**FeNi3 (R-3m): density against biaxial strain in the (0001) plane**

Question: at which biaxial strain in the (0001) plane does the density of FeNi3 (R-3m) reach 8.85 g/cm³, within 0.03 g/cm³? Calculations with PBEsol in VASP 6.6.1 answer it. Settings are limited to -2, -1, 0, +1 and +2 %.

The first run, at 0 %, gives 9.11 g/cm³. The current result is too high. This points to +2 %, because stretching a crystal usually lowers its density, and the run at +2 % gives 8.86 g/cm³. With this result inside the tolerance, the search is complete.